### Finding the pressure that gives ReO3 (ReO3 type) a wanted bulk modulus

The question is which pressure gives ReO3 (ReO3 type) a bulk modulus of 283.86 GPa, to within 3.00 GPa, and it is answered by PBEsol calculations in VASP. Calculations are available only at 5, 10, 15 and 20 GPa, so the answer has to be chosen from among these settings.

The first run, at 20 GPa, gives 347.00 GPa. We started at one end of the available settings, and the value there is too high. Only the settings on the opposite side can help, so the next run uses 10 GPa and yields 304.27 GPa. Drawing a straight line through the last two results, we expect the target near 5.2 GPa. We therefore run at 5 GPa, the closest available setting, and obtain 282.15 GPa. That is the answer: 5 GPa, with a value of 282.15 GPa, meets the target of 283.86 GPa, found after three runs.